Using VASP with PBE, the search determines the share of Fe replaced by Pd at which the mean nearest-neighbour distance of Fe2CoNi (P-6m2) equals 2.56 Å, within a tolerance of 0.01 Å. The available settings are 0, 33.3, 50, 83.3 and 100 %, and runs at any other setting are not possible.

A first calculation at 100 % yields 2.63 Å. With the starting setting at the edge of what is available and its result above the target, the search can only proceed in one direction. It moves to 50 %, where the calculation returns 2.56 Å. The result is within the tolerance, so the workflow accepts it and stops the search.